## Searching aluminium vacancies for a wanted defect formation energy

The question was which of these 10 aluminium vacancies has a defect formation energy of 5.798 eV, give or take 0.200 eV. I ran the candidates one by one with PBE in Quantum ESPRESSO. Earlier calculations give the outward shift of the neighbours for each candidate:

| candidate | crystal structure | defect | mean outward shift of neighbours (Å) |
|---|---|---|---|
| Al2CS | R3m | Al vacancy (3-fold site), −2% biaxial strain in the (0001) plane, cell of 27 atoms | 0.2 |
| NbAlRu2 | Heusler | Al vacancy, cell of 31 atoms | 0.0 |
| Y2ScAlN4 | P2/m | Al vacancy, cell of 31 atoms | 0.2 |
| AlB2N3 | Cmc2_1 | Al vacancy, cell of 47 atoms | 0.1 |
| TiNbAlC | P-3m1 | Al vacancy, cell of 31 atoms | 0.0 |
| Al2InN3 | Cm | Al vacancy (site 2 of 4), cell of 35 atoms | 0.3 |
| Al2SiO5 | Pnma | Al vacancy (4-fold site), cell of 31 atoms | 0.1 |
| Ti4AlGeC2 | P-6m2 | Al vacancy, −1.2% biaxial strain in the (0001) plane, cell of 31 atoms | 0.0 |
| Al3Co | P4/mmm | Al vacancy (13-fold site), cell of 31 atoms | 0.0 |
| AlCuPt2 | Pmmm | Al vacancy, +1% biaxial strain in the (100) plane, cell of 31 atoms | 0.0 |

Among aluminium vacancies, a larger outward shift of the neighbours mostly goes with a higher defect formation energy. That guides the choice here.

I started with the Al vacancy in Y2ScAlN4, which gave 6.984 eV. Too high. Next was the Al vacancy in AlB2N3, with a smaller outward shift of the neighbours of 0.1 Å. The result was 5.803 eV. That matches 5.798 eV within the tolerance. This is the one. It took two runs.